### Searching crystals of space group R-3m that contain antimony for a chosen formation energy

The aim is to find, among 11 crystals of space group R-3m that contain antimony, a crystal with a formation energy of -0.8575 eV/atom, allowing 0.0300 eV/atom. Calculations with PET-OMat-S in UPET are done for one candidate after another.

Earlier calculations give the mean nearest-neighbour distance of each candidate, as listed in the following table.

| candidate | mean nearest-neighbour distance (Å) |
|---|---|
| Fe2SbBr | 2.64 |
| Mg6Sb3As | 2.75 |
| CuSbS2 | 2.62 |
| AuSbS2 | 2.75 |
| Lu2BiSb | 3.07 |
| In2SbP | 2.86 |
| GdYSb2 | 3.12 |
| GeSb2Te4 | 3.04 |
| In2SbAs | 2.92 |
| Mg2SbBr | 2.93 |
| K4BeSb2 | 3.04 |

Earlier results give a useful pointer here: among crystals of space group R-3m that contain antimony, those with a larger mean nearest-neighbour distance tend, in most cases, to have a lower formation energy.

For In2SbP, the first candidate, the calculated formation energy is 0.0223 eV/atom. As the value is too high, the next candidate should have a larger mean nearest-neighbour distance. For GdYSb2, with 3.12 Å, the calculation gives -1.1666 eV/atom. Since the value is too low, we move to a crystal with a smaller mean nearest-neighbour distance, namely GeSb2Te4 at 3.04 Å. Its result is 0.0125 eV/atom. A linear estimate from the last two results suggests a mean nearest-neighbour distance near 3.10 Å. The closest remaining candidate is Lu2BiSb, with 3.07 Å, which yields -0.8457 eV/atom. Since this result falls within the tolerance, this is the crystal that was sought, found after four runs.